**The pressure at which Al3Cu2Ir (Fmm2) reaches a given volume per atom**

The question here is what pressure brings the volume per atom of Al3Cu2Ir (Fmm2) to 13.20 Å³, within 0.02 Å³. Runs with r2SCAN in VASP are used to find it. The data set contains runs for 0, 1.5, 3 and 6 GPa, and for no other settings.

The first run, at 0 GPa, gives 13.69 Å³. The current value is too high, and pressure lowers the volume per atom. The search therefore moves to 1.5 GPa, which gives 13.56 Å³.

The last two runs define a straight line that meets the target at about 5.7 GPa. The nearest setting available is 6 GPa, where the calculation gives 13.21 Å³. That lies close enough to the target of 13.20 Å³, so no further runs are needed.